Finding the shear strain between [0001] and [11-20] that gives LiTaO3 (R3c) a target effective electron mass

The goal is an effective electron mass of 0.97 mₑ, within 0.01 mₑ, for LiTaO3 (R3c), and the setting we vary is the shear strain between [0001] and [11-20]. All runs use LAK in VASP 6.6.1. Structure relaxation was done separately with HSE06 before the calculations shown here. Runs are only possible at the following settings: 0, +1.12, +2.25 and +3.38 %.

The first run, at 0 %, gives 1.05 mₑ. The first run used the setting at the very end of the range, and its result came out too high. That leaves only the settings on one side of it, so the next run used +1.12 %, which gave 1.01 mₑ. A straight line through the last two runs reaches the target at about +2.2 %. The nearest available setting is +2.25 %, and it gives 0.95 mₑ. The search ends without a setting that meets the tolerance. The target of 0.97 mₑ lies between the results for the neighbouring settings +1.12 % and +2.25 %, but neither comes close enough. The nearer of the two is +2.25 %, with 0.95 mₑ, and a straight line between the two results reaches the target at about +1.9 %.